**Looking through crystals of space group I-4 for the right transverse speed of sound**

To find which of 11 crystals of space group I-4 has a transverse speed of sound within 0.1 km/s of 1.7 km/s, I calculated the candidates in turn with PET-OMAD-S, using UPET.

For each candidate, the mean nearest-neighbour distance is known from calculations done before:

| candidate | mean nearest-neighbour distance (Å) |
|---|---|
| NaGaSnS4 | 2.3706 |
| BNO4 | 1.3921 |
| Li2AlInSe4 | 2.4547 |
| GaInCdTe4 | 2.6909 |
| BaWMoPbO8 | 1.9317 |
| AlGaAg2S4 | 2.3281 |
| Si9Ge | 2.3558 |
| ScAl2InN4 | 1.9587 |
| GaAgSnS4 | 2.3387 |
| AlGaCu2Se4 | 2.3951 |
| Ag2AsPN4 | 1.8468 |

I chose with one rule in mind: for crystals of space group I-4, earlier results show the mean nearest-neighbour distance and the transverse speed of sound mostly move in opposite directions, so a larger mean nearest-neighbour distance points to a lower transverse speed of sound.

1. I started with AlGaAg2S4, whose transverse speed of sound came out at 2.1 km/s.
2. The result exceeded the target, and a candidate with a larger mean nearest-neighbour distance was chosen, Li2AlInSe4 at 2.4547 Å. This gave 1.9 km/s.
3. The last two points, on a straight line, suggest a mean nearest-neighbour distance of about 2.5813 Å. Among those left, GaInCdTe4 is nearest with 2.6909 Å. It came out at 1.7 km/s.

So this is the crystal I was looking for, and I stopped after three runs.